### Search among crystals that contain selenium for a given minimum direct gap

We seek, among 8 crystals that contain selenium, one whose minimum direct gap is 1.27 eV within 0.05 eV, calculating the minimum direct gap of one candidate at a time with MN12-SX in VASP. Before these calculations, the structures had been relaxed with r2SCAN. Already available for all candidates is the mean atomic mass:

```
candidate      structure  mean atomic mass (u)
ZnCd2SeS2           Imm2                    72
Cd2HgSeS2           Imm2                    95
AlPSe4               I-4                    62
Zn2BeTeSe2          P3m1                    71
Zn2CdTeSe2          P3m1                    88
MgZn2TeSe2          P3m1                    73
AlGaCu2Te2Se2         C2                    80
AlGaCu2Se2S2          C2                    56
```

Among crystals that contain selenium, a higher mean atomic mass has mostly gone with a smaller minimum direct gap in earlier results. The choice of candidate follows this trend.

First, ZnCd2SeS2. Result: 2.01 eV. The result exceeds the target. Next: Zn2CdTeSe2, whose mean atomic mass is higher (88 u). Result: 0.71 eV. The linear estimate for the mean atomic mass is about 81 u, and of the remaining candidates AlGaCu2Te2Se2 comes nearest, with 80 u. It gives 1.55 eV. No crystal found. The mean atomic mass sought lies between 80 u and 88 u, as follows from the results so far and the rule guiding the search. None of the remaining untried candidates has a mean atomic mass there. Closest value: 1.55 eV, for AlGaCu2Te2Se2.